Exercise: tuning the lattice parameter a of B6PN5 (P-6m2) through the pressure

The task is to find the pressure that brings the lattice parameter a of B6PN5 (P-6m2) to 2.6516 Å, within 0.0008 Å. Each run is a calculation with MACE-MPA-0+D3(BJ) in MACE. The allowed settings are 0, 2, 4 and 8 GPa, and no others.

We begin at 8 GPa. The result is 2.6351 Å. The value so far is too low. We know that pressure usually shortens the lattice parameters. This tells us which side to search. The next setting is 2 GPa, and it gives 2.6471 Å. We draw a straight line through the last two results. It meets the target near -0.3 GPa. We run at 0 GPa, the closest setting, and get 2.6513 Å. The result agrees with the target 2.6516 Å within the tolerance. We stop after three runs.